The question addressed here is at which shear strain between [11-20] and [1-100] the minimum direct gap of Al3SbAs2 (P3m1) reaches 0.51 eV, within 0.01 eV, and it is answered by PBEsol calculations in VASP. Calculations are available only at 0, +1.5, +3 and +4.5 %, so the answer can be given only in terms of these settings.

The first run, at 0 %, gives 0.65 eV. With the first run at one end of the range producing a value that was too high, only settings lying on one side were left to examine. Of these, +3 % came next, and the result was 0.51 eV. This falls within the tolerance around the target of 0.51 eV, so the search closes after two runs.